Setting the share of In replaced by Ga to hit a target band gap for InP (zinc blende)

To find the share of In replaced by Ga that gives InP (zinc blende) a band gap of 2.208 eV (within 0.050 eV), I ran GPAW with PBE0@PBE at several settings. Before these runs, the structures were relaxed with a different method, PBEsol. We can only run it at 0, 25, 50, 75 and 100 %.

The first run, at 0 %, gave 1.957 eV. The first run used a setting at one end of the range, and its value was too low. So only settings on one side are left. Next I tried 50 %. It gives 2.392 eV. From the last two runs, a linear estimate gives roughly 29 %. So I ran 25 %, the nearest setting. That gave 2.199 eV. This lies within the tolerance of the target. The search took three runs.

This table sums up the runs above, in order.

| share replaced (%) | band gap (eV) |
|---|---|
| 0 | 1.957 |
| 50 | 2.392 |
| 25 | 2.199 |